To find the thickness of a film with (110) faces giving InAs (zinc blende) a surface energy of 0.556 J/m² (tolerance 0.001 J/m²), a series of PBEsol calculations was carried out in GPAW. Calculations are available only at 4.3, 8.6, 12.9 and 17.2 Å.

A first run at 8.6 Å yields 0.546 J/m². As the result is too low and the direction is not yet known, a further run is made at 17.2 Å. This gives 0.559 J/m². Between 8.6 Å and 17.2 Å the value must pass the target. At 12.9 Å, in between, the result is 0.556 J/m². The result is within the tolerance, and no further runs are needed.